Number of layers needed for a chosen ionisation energy in BN (Fmm2)

The aim here is to find the number of layers at which BN (Fmm2) has an ionisation energy of 6.482 eV, give or take 0.007 eV. Each run uses HSE06@PBE in GPAW. The geometries come from an earlier relaxation with rev-vdW-DF2. For this, the options are 1, 2, 3 and 4 layers, with nothing outside that list.

Run one is at 3 layers and comes out at 6.506 eV. The value is too high so far. One run is not enough to tell which direction helps, so we try 2 layers next, which gives 6.547 eV. The result moved the wrong way, so 4 layers, on the other side, comes next. It gives 6.485 eV. This is close enough to 6.482 eV, and the search ends.

For reference, the runs described so far are collected below in the order in which they were made.

| layers | ionisation energy (eV) |
|---|---|
| 3 | 6.506 |
| 2 | 6.547 |
| 4 | 6.485 |